At what pressure does the density of Mn3Al6CoCu2 (P4/mmm) reach 6.046 g/cm³, to within 0.030 g/cm³? This question is addressed here by calculations with PBEsol in GPAW. The set of settings at which calculations were possible is limited to 0, 5, 10 and 20 GPa.

A first run is made at 0 GPa, giving 5.665 g/cm³. At this stage the result is too low. It is known that pressure raises the density, and the search therefore moves to 5 GPa. This setting gives 5.860 g/cm³.

A straight line through the last two results reaches the target at about 9.8 GPa. The nearest available setting is 10 GPa, which gives 6.029 g/cm³. This value meets the target of 6.046 g/cm³ within the tolerance, so no further runs are required.